The question addressed here is at which biaxial strain in the (10-10) plane the volume per atom of SiGe (P-6m2) reaches 21.841 Å³, within 0.020 Å³. It is answered by MACE-MPA-0 calculations in MACE. Calculations can be carried out only at -1.5, -1, -0.5 and 0 %.

At −1.5 %, the first calculation yields 21.411 Å³. The current value is too low. It is known that stretching a crystal usually gives it more volume. The search therefore moves to −1 %, which yields 21.551 Å³. A linear estimate from the last two runs gives about +0.04 %. Since 0 % is the nearest available setting, it is used next, yielding 21.837 Å³. Since this is within the tolerance, the search terminates here, having required three runs.